We are given 10 hafnium-doped crystals that contain oxygen and need one with a change in volume per atom of 3.1 %, to within 0.2 %. Candidates are calculated one by one using HSE06 in the unnamed plane-wave code.

Before starting, we collect the distance to the site's neighbours of each candidate from earlier calculations in a table.

| candidate | crystal structure | defect | mean distance to neighbours (Å) |
|---|---|---|---|
| Y3TaO7 | Cmcm | Hf-doped, cell of 44 atoms | 2.3064 |
| CaTa4O11 | P6_322 | Hf-doped, cell of 32 atoms | 2.0731 |
| TiO2 | Pnma | Hf-doped, cell of 24 atoms | 2.0626 |
| Ga2O3 | C2/m | Hf-doped, cell of 30 atoms | 2.0905 |
| Zr3TiO8 | P-43m | Hf-doped, cell of 48 atoms | 1.9941 |
| Ca3InO | Pm-3m | Hf-doped, cell of 35 atoms | 2.0941 |
| MgBi2O6 | P4_2/mnm | Hf-doped, cell of 36 atoms | 2.0826 |
| YVO4 | I4_1/a | Hf-doped, cell of 24 atoms | 1.9682 |
| TaBiO4 | P-1 | Hf-doped, cell of 24 atoms | 2.0896 |
| LaVO4 | P2_1/c | Hf-doped, cell of 24 atoms | 1.9836 |

To guide the choice, we use a trend from earlier results for hafnium-doped crystals that contain oxygen: those with a larger distance to the site's neighbours mostly have a smaller change in volume per atom.

A first calculation on Hf-doped Zr3TiO8 returns 0.7 %.

As the value falls short of the target, the next candidate should have a smaller distance to the site's neighbours. This is Hf-doped YVO4, at 1.9682 Å, which gives 3.0 %.

Here we have found the crystal in question, and no further run is needed.